The task is to find, among 9 films with (001) faces that contain platinum, one whose density of states near the Fermi level is 1.87 states/eV per atom, within 0.05 states/eV per atom. I calculate candidates one by one with PBEsol in SIESTA 5.4.2. We already have the mean nearest-neighbour distance for every candidate from earlier calculations. They are:

| candidate | crystal structure | film | mean nearest-neighbour distance (Å) |
|---|---|---|---|
| Ti2PtRu2Si(001) | – | 7 Å, Pt at the surface | 2.4540 |
| Pd2Pt(001) | I4/mmm | 11.9 Å | 2.7279 |
| Pt(001) | fcc | 11.7 Å | 2.7426 |
| Zr2PtSi(001) | – | 8 Å, Si at the surface | 2.7034 |
| Zr2NiPt(001) | – | 8 Å, Ni at the surface | 2.5860 |
| Zr2AlPt(001) | – | 8 Å, Al at the surface | 2.7372 |
| VNiPt(001) | C2/c | 6.4 Å | 2.5020 |
| Pd3Pt2(001) | Immm | 13.9 Å | 2.7038 |
| ZrPt(001) | – | 8 Å, Pt at the surface | 2.6820 |

I let earlier results for films with (001) faces that contain platinum guide the choice. In those, the density of states near the Fermi level is mostly higher where the mean nearest-neighbour distance is larger.

Zr2AlPt(001) goes first, at 0.94 states/eV per atom.

Too low, so I move to a larger mean nearest-neighbour distance. Pt(001) has 2.7426 Å and comes out at 1.87 states/eV per atom.

This lies within the tolerance, so the search ends with this crystal after two runs.